## Crystals that contain gallium: matching a target elastic constant C11

Which of 11 crystals that contain gallium has an elastic constant C11 of 111.07 GPa, within 9.00 GPa? Each candidate is calculated in turn. The calculations use r2SCAN in the unnamed code. The table below shows the formation energy for each candidate. These values come from earlier calculations.

\begin{tabular}{lrr}
\hline
candidate & structure & formation energy (eV/atom) \\
\hline
GaInSb2 & P-4m2 & -0.221 \\
AlGa3In2Sb6 & P3m1 & -0.220 \\
Ga2InSbAs2 & P3m1 & -0.274 \\
YGaO3 & P6\_3cm & -3.000 \\
AlGaIn2O6 & P-6m2 & -2.258 \\
LaGaRu & P4/nmm & -0.606 \\
GaInAs2 & P3m1 & -0.382 \\
GaAlAs2 & P3m1 & -0.535 \\
AlGaIn2O6 & R3 & -2.222 \\
Al2GaAs2P & P3m1 & -0.606 \\
Sc2GaCo & P4/mmm & -0.552 \\
\hline
\end{tabular}

Among crystals that contain gallium, a higher formation energy mostly goes with a lower elastic constant C11. Earlier results show this. The choice of candidate follows from it. A first calculation for Al2GaAs2P gives 152.93 GPa. This lies above the target. The search moves to a higher formation energy. The candidate is AlGa3In2Sb6 (-0.220 eV/atom), and it gives 88.83 GPa. A straight line through the last two results puts the target at a formation energy of about -0.354 eV/atom. Of the remaining candidates, GaInAs2 comes nearest, at -0.382 eV/atom. It gives 109.49 GPa. This is the crystal sought. The search is complete.